SiO2 (P1): which share of Si replaced by Ge gives an electronic permittivity of 2.073, to within 0.020? Calculations with PBEsol in the unnamed plane-wave code should answer this. We are restricted to 0, 25, 50, 75 and 100 %. Any other setting cannot be run.

First run at 25 %: 2.143.

That is above the target. With only one point the direction is unclear, so a second run at 50 %, giving 2.247.

A straight line through the last two runs reaches the target at about 8 %. Nearest available setting is 0 %, which gives 2.060.

Result at 0 % is 2.060, which is within tolerance. Stopping here, three runs in all.